The question was at which pressure the lattice parameter c of H9C14NO (P2_1/c) reaches 6.0220 Å, within 0.0200 Å. It was answered by calculations with r2SCAN+D3(BJ) in the unnamed code. No runs can be made at settings other than 0, 1.5, 3, 4.5 and 6 GPa.

The search was started at 0 GPa, where 6.3949 Å was obtained.

It is known that pressure usually shortens the lattice parameters. With the current value too high, the search was therefore moved to 1.5 GPa, where 6.2167 Å was found.

The last two runs, joined by a straight line, reach the target at about 3.1 GPa. The run at 3 GPa, the nearest available setting, gave 6.0903 Å.

A linear estimate from the last two runs puts the target at about 3.8 GPa, so the nearest setting available, 4.5 GPa, was used next. It gave 6.0177 Å.

This lies within the tolerance, and the search was stopped after four runs.